The mean nearest-neighbour distance of LuInPd (P-62m) should come to 2.846 Å, within 0.002 Å. I searched for the biaxial strain in the (0001) plane that does this, using r2SCAN in the unnamed code. We can only run it at -2, -1, 0, +1 and +2 %.

I started at -2 %. That gave 2.821 Å. The value so far is too low. We know that stretching a crystal usually moves its atoms apart. So I tried -1 % next. It gives 2.828 Å. A straight line through the last two runs reaches the target at about +1.6 %. The nearest available setting is +2 %. It gave 2.856 Å. A straight line through the two latest results hits the target near +0.9 %. The nearest setting is +1 %, and there the result was 2.847 Å. So +1 % does it, with 2.847 Å. In total I needed four runs.